A search among films that contain selenium for a chosen electron affinity

The question was which of 13 films that contain selenium had an electron affinity of 3.331 eV, within 0.070 eV. The electron affinity was calculated with revPBE in GPAW, one candidate at a time. The atomic positions and cells had been relaxed with PBE before the present calculations were made.

Values of the band gap, known for each candidate from earlier work, are given in the table below.

| candidate | crystal structure | film | band gap (eV) |
|---|---|---|---|
| SnSe2(001) | Fd-3m | 11.1 Å | 0.315 |
| MgCd2Se3(10-10) | P6_3mc | 3.8 Å | 2.268 |
| Hg2TeSe(11-20) | P3m1 | 9.1 Å | 0.825 |
| Pb5Te2Se3(100) | C2/m | 12.9 Å | 0.688 |
| NaBiSeS(11-20) | R3m | 6.2 Å | 0.779 |
| CdSe(110) | zinc blende | 13.2 Å | 1.197 |
| MgPbSeS(11-20) | R3m | 8.1 Å | 2.000 |
| GaPSe4(100) | I-4 | 6.0 Å | 1.592 |
| SnPb4Te4Se(100) | Imm2 | 4.6 Å | 1.053 |
| Bi2SeO2(101) | I4/mmm | 11.2 Å | 1.364 |
| Hg5Te3Se2(100) | C2 | 15.4 Å | 0.502 |
| Sb4Te5Se(010) | C2/m | 8.5 Å | 0.874 |
| Zn3CdSe2S2(11-20) | P3m1 | 6.0 Å | 2.184 |

Earlier results for films that contain selenium had shown that those with a larger band gap mostly had a smaller electron affinity, and this guided the choice.

A first calculation, for Zn3CdSe2S2(11-20), gave an electron affinity of 3.662 eV. This was too high, so a crystal with a larger band gap was taken next: MgCd2Se3(10-10), whose band gap was 2.268 eV. It gave 3.325 eV. The crystal examined last was accordingly the one being looked for.